Task: find the biaxial strain in the (100) plane at which the volume per atom of Fe4Ni2PdPt (Pmm2) reaches 11.7 Å³, within 0.1 Å³. Calculations with EAM in LAMMPS 22 Jul 2025 answer this. Runs are possible only at -4.5, -3, -1.5 and 0 %.

The first run, at 0 %, gives 12.1 Å³. Current value: too high. It is known that stretching a crystal usually gives it more volume. Accordingly, -3 % comes next and gives 11.9 Å³. The last step went the right way but not far enough. Next comes -4.5 %, further on. It gives 11.7 Å³. Here the search ends, since the result is within the tolerance.